We look for the thickness of a film with (110) faces that gives SrF2 (fluorite) a minimum direct gap of 6.36 eV, within 0.01 eV. Each run is an r2SCAN calculation in VASP. You can run the calculation at 4.1, 8.2, 12.2 and 16.3 Å, but at no other setting.

At 4.1 Å, the first run gives 6.63 eV.

The first run used the setting at one end of the range, and its value is too high. Only settings on one side are left. The next run uses 8.2 Å. It gives 6.36 eV. That meets the target of 6.36 eV. No more runs are needed.